Calculations with PET-OMAD-S in UPET were made, one candidate at a time, to find which of 17 crystals that contain iodine reached a Grüneisen parameter of 1.389, within 0.040.

Before the search, the formation energy of every candidate was available from earlier work, and these values were tabulated as follows.

| candidate | formation energy (eV/atom) |
|---|---|
| Rb2IBr (P4/mmm) | -1.7087 |
| Cu4I3Cl (P-43m) | -0.2661 |
| CuI (zinc blende) | -0.2479 |
| Rb4IBr3 (Pm-3m) | -1.7715 |
| Cs2RbI3 (P-3m1) | -1.6374 |
| Ca2AsI (R-3m) | -1.4893 |
| Sr2PI (R-3m) | -1.5064 |
| Na4ICl3 (Pm-3m) | -1.6689 |
| CsRb2I3 (P-3m1) | -1.6096 |
| Na4IBr3 (Pm-3m) | -1.5743 |
| Cu4I3Br (P-43m) | -0.2573 |
| Cu4IBr3 (P-43m) | -0.2890 |
| Rb4I3Br (Pm-3m) | -1.6539 |
| Cu3AgI4 (P-43m) | -0.2521 |
| LiI (wurtzite) | -1.3328 |
| Ag2HgI4 (P-42m) | -0.3746 |
| Ba2PI (R-3m) | -1.4770 |

Earlier results for crystals that contain iodine showed that those with a higher formation energy mostly had a smaller Grüneisen parameter, and this guided the choice of candidates.

1. Starting with Rb4IBr3, the Grüneisen parameter was found to be 1.957.
2. To bring the value down, the search moved to a higher formation energy: Ag2HgI4, with -0.3746 eV/atom, gave 0.393.
3. A linear estimate from the last two results put the target near a formation energy of -1.2642 eV/atom. The closest remaining candidate was LiI (-1.3328 eV/atom), which gave 1.429.

This crystal met the target within the tolerance, which concluded the search after three runs.